We are looking for an effective electron mass of 0.04 mₑ, within 0.01 mₑ, among 10 crystals that contain arsenic. The effective electron mass is calculated for one crystal at a time, with r2SCAN in GPAW.

Here is the band gap of each candidate, taken from earlier calculations.

```
candidate      structure  band gap (eV)
MgCdSi2As4           I-4           1.58
Al2Ga2SbAs2P        Amm2           0.72
AlGa4As5             R3m           1.13
Al3GaIn2SbAs5         Cm           1.04
MgGeAsP              P-4           1.59
In2CdSnAs2P2        Fmm2           0.46
Al2GaBAs4           Pmm2           1.07
Al4As3P            P-4m2           1.70
Al2BiAs            P-4m2           0.58
Be2SiGeAs4           I-4           0.88
```

For crystals that contain arsenic, earlier results show the band gap and the effective electron mass mostly rising together, so a larger band gap suggests a larger effective electron mass. That guides our choice.

Starting with Al2Ga2SbAs2P, we get 0.15 mₑ.

That's above the target. Next is In2CdSnAs2P2, whose band gap is smaller at 0.46 eV, and it gives 0.04 mₑ.

The result is close enough, so the search can stop here with this crystal.